We look for a crystal with a change in volume per atom of 2.1 %, within 0.2 %. There are 10 point defects in crystals that contain phosphorus to choose from. Each candidate is calculated on its own, with PBE in GPAW. Here is the distance to the site's neighbours for each candidate, taken from earlier calculations.

\begin{tabular}{lrrr}
\hline
candidate & crystal structure & defect & mean distance to neighbours (Å) \\
\hline
In5As2P3 & Imm2 & 10\% Zn & 2.46 \\
B6P & R-3m & S-doped, cell of 28 atoms & 1.89 \\
InBP2 & P-4m2 & Sn-doped, cell of 32 atoms & 2.52 \\
Al2In2AsP3 & R3m & Zn-doped, cell of 32 atoms & 2.45 \\
Li3P & P6\_3/mmc & Si-doped, cell of 24 atoms & 2.67 \\
TaNbWP3 & P3m1 & Pb-doped, cell of 24 atoms & 2.72 \\
Mn2P & P-62m & 11.1\% Se & 2.52 \\
Na3PSe4 & P-42\_1c & Ge-doped, cell of 32 atoms & 2.39 \\
Al5AsP4 & R3m & C-doped, cell of 30 atoms & 2.02 \\
Al3InAs3P & R3m & Sb-doped, cell of 48 atoms & 2.64 \\
\hline
\end{tabular}

Earlier results for point defects in crystals that contain phosphorus show a pattern. Those with a larger distance to the site's neighbours mostly have a larger change in volume per atom. This guides our choice.

1. First we calculate C-doped Al5AsP4. Its change in volume per atom is −3.5 %.
2. The result is too low, so we go to a larger distance to the site's neighbours. The next candidate is Pb-doped TaNbWP3 (distance to the site's neighbours 2.72 Å). We get 3.6 %.
3. The value is above the target. So the next crystal should have a smaller distance to the site's neighbours. Sn-doped InBP2 has 2.52 Å, and it gives 0.1 %.
4. The linear estimate for the distance to the site's neighbours is about 2.63 Å. No crystal left matches it exactly. Sb-doped Al3InAs3P comes closest with 2.64 Å and gives 1.0 %.
5. The value is below the target. So the next crystal should have a larger distance to the site's neighbours. Si-doped Li3P has 2.67 Å, and it gives 2.2 %.

So this crystal is the one we wanted. We stop.